Screening crystals that contain aluminium for a target effective electron mass

You want to know which of 12 crystals that contain aluminium comes to an effective electron mass of 0.955 mₑ, give or take 0.040 mₑ. I work through them one at a time with r2SCAN in VASP. The structures come from an earlier relaxation with PBE, not with the method used here. We already have the band gap for every candidate from earlier calculations. They are:

```
candidate,structure,band gap (eV)
AlGaSe3,R32,0.345
Al2InBN4,P3m1,1.508
LaTa2AlO8,C2,3.927
BaZrAl2O6,Imm2,3.771
Al2Ga2As3N,C2,0.733
AlTlH4,C2/c,1.522
AlIn4As2P3,R3m,0.702
YAlBN3,P3m1,1.747
LaLuAl2O6,P4/mmm,3.703
Al2InP2N,I-4m2,0.652
AlF3,R-3c,8.539
Al6GaSb7,R3m,0.930
```

The choice follows a trend from earlier results for crystals that contain aluminium: a larger band gap mostly comes with a larger effective electron mass. The first candidate is AlTlH4, with an effective electron mass of 0.428 mₑ. The result falls short, so a crystal with a larger band gap comes next. For LaTa2AlO8 (3.927 eV) I get 0.970 mₑ. This lies within the tolerance, so the search ends with this crystal after two runs.